Target: a band gap of 3.5 eV, within 0.1 eV, among 15 crystals that contain gallium. Candidates are computed in turn with MS2 in GPAW 26.7.0. Before these calculations, the crystal structures had been relaxed with HSE06.

Known mean atomic mass of the candidates:

```
candidate,structure,mean atomic mass (u)
GaBiSO6,P312,45.20
GaAs,wurtzite,72.32
Ga2CuAgTe2Se2,C2,90.50
Ga3CuAsPTe2,I2_12_12_1,79.23
Mg2GaAgSe4,I-42m,67.76
KGaO2,R-3m,35.20
Ga2CuAgTe2SeS,P1,84.64
GaWBiO6,P312,62.06
GaBiTeO6,P312,55.81
Ga2CuAgTe2S2,C2,78.77
NaGaO2,R-3m,31.18
Ca2GaAgSe4,I-42m,71.70
CaMgGaAgSe4,I-4,69.73
AlGa2As2P,Imm2,57.87
GaBiSeO6,P312,50.41
```

Among crystals that contain gallium, those whose mean atomic mass is higher have mostly shown a smaller band gap in earlier results. The search uses this as a guide.

1. Starting with Ga2CuAgTe2S2, the calculated band gap is 0.6 eV.
2. To go up, the next choice is NaGaO2, whose mean atomic mass of 31.18 u is lower. It gives 3.5 eV.

The result meets the target of 3.5 eV, which ends the search with this crystal.